We search 12 crystals that contain manganese for a density of 3.31 g/cm³ within 0.20 g/cm³. The density of each candidate is calculated separately with PBE in SIESTA.

Below, each candidate is listed with its known mean atomic mass.

| candidate | mean atomic mass (u) |
|---|---|
| MnPtSb (half-Heusler) | 123.93 |
| MnHgSeS (P3m1) | 91.64 |
| Mn2Sb (P4/nmm) | 77.21 |
| MnNiPdPt (Pmmm) | 103.78 |
| HfMnO3 (R3c) | 56.29 |
| V2MnCoSb2 (R3m) | 76.55 |
| MnNi2Pt (Pmm2) | 91.85 |
| MnWO4 (Cmmm) | 50.46 |
| MnAg (CsCl type) | 81.40 |
| KMnF3 (cubic perovskite) | 30.21 |
| MnCdSe2 (R-3m) | 81.32 |
| MnCoNiSi (F-43m) | 50.16 |

The choice of candidates is guided by earlier results for crystals that contain manganese. In these, the density is mostly higher when the mean atomic mass is higher.

1. Starting with MnNiPdPt, the result is 12.36 g/cm³.
2. Too high a result calls for a lower mean atomic mass. The candidate KMnF3, at 30.21 u, gives 3.34 g/cm³.

This value is within the tolerance. The search ends with this crystal, after two runs.